Task: find the biaxial strain in the (0001) plane at which the mean nearest-neighbour distance of SnSeS (P6_3mc) reaches 2.6916 Å, within 0.0020 Å. We answer this with rev-vdW-DF2 calculations in VASP. Only the settings 0, +1, +2 and +3 % can be used for the runs.

We start at 0 %. The result is 2.6568 Å. The value so far is too low. Since stretching a crystal usually moves its atoms apart, we move to +1 %. It gives 2.6679 Å. We draw a straight line through the last two results. It meets the target at about +3.1 %. We run at +3 %, the closest setting we have, and get 2.6906 Å. We are close enough to 2.6916 Å now, so we stop. In total we made three runs.

For reference, the table below lists the runs in the order in which they were carried out.

| strain (%) | mean nearest-neighbour distance (Å) |
|---|---|
| 0 | 2.6568 |
| 1 | 2.6679 |
| 3 | 2.6906 |